### A target density among crystals that contain nickel

This search covers 14 crystals that contain nickel. The target is a density of 12.519 g/cm³, within 0.300 g/cm³. SevenNet-0 calculations in SevenNet 0.13.0 are run for one candidate at a time. For every candidate, the mean atomic mass is known in advance. It is listed below.

| candidate | structure | mean atomic mass (u) |
|---|---|---|
| NiPtGe | Pm | 108.8 |
| NiRh | P4/mmm | 80.8 |
| In4Ni5Cu2Ag2Pd3 | Cm | 88.4 |
| Hf3Co4Ni2Si6 | F222 | 70.5 |
| Ce2ZrNiO6 | Fm-3m | 52.6 |
| MnNi4Cu3 | I4/mmm | 60.0 |
| NiAg2Sn | Pm | 98.3 |
| MnNi2Ge | Heusler | 61.2 |
| Co2NiPt | Cmmm | 92.9 |
| Mn2Fe4CoNi | Pmmm | 56.4 |
| CoNiW8Si2 | P422 | 137.0 |
| LaNiO3 | R-3c | 49.1 |
| Ni2AgAu | Pmm2 | 105.6 |
| Ni3Pd2Pt3 | P4mm | 121.8 |

Among crystals that contain nickel, a higher mean atomic mass mostly goes with a higher density. The search uses this rule to choose the next candidate. Candidate one is MnNi2Ge. Its calculated density is 8.358 g/cm³. The value is below the target. The next candidate needs a higher mean atomic mass. Ni2AgAu has 105.6 u and gives 11.978 g/cm³. The target is estimated at a mean atomic mass of about 112.2 u by a straight line through the last two points, and NiPtGe, with 108.8 u, is the closest remaining choice. It gives 12.647 g/cm³. This is the crystal that was looked for. No further candidates need to be checked.